# The minimum direct gap of crystals of space group R3m that contain tin and the search for a match

Can one of 12 crystals of space group R3m that contain tin reach a minimum direct gap of 0.98 eV? A match within 0.08 eV counts. We test candidates one after another with PBEsol, run in the unnamed code.

The formation energy of every candidate is already known from earlier calculations. Here they are.

```
candidate    formation energy (eV/atom)
Zr2CoAuSn2                      -0.6643
Ge2SnN4                          0.0173
ZrSnO3                          -2.5253
SnPb3Te2Se2                     -0.4285
GeSnTeSe                        -0.2625
Sn3CO8                          -0.9793
GeSnTe2                         -0.1854
Zn3CdSiSnO8                     -1.6312
ZrTiSn2O6                       -2.4265
Zr2AuRhSn2                      -0.7786
Mg3CdSiSnO8                     -2.2515
PtSn3SeS7                       -0.4416
```

A rule of thumb guides the next pick. In earlier results for crystals of space group R3m that contain tin, those with a higher formation energy mostly have a smaller minimum direct gap. The first candidate is ZrTiSn2O6. Its minimum direct gap comes out at 2.23 eV. To bring the value down, we need a higher formation energy. Zr2AuRhSn2 has -0.7786 eV/atom and gives 1.14 eV. Fitting a straight line to the last two results gives a formation energy of about -0.5367 eV/atom. So PtSn3SeS7 is next, at -0.4416 eV/atom. Its result is 0.71 eV. A linear estimate puts the ideal formation energy at about -0.6532 eV/atom. Among those left, Zr2CoAuSn2 is nearest with -0.6643 eV/atom. It gives 0.96 eV. This is the crystal the search was looking for.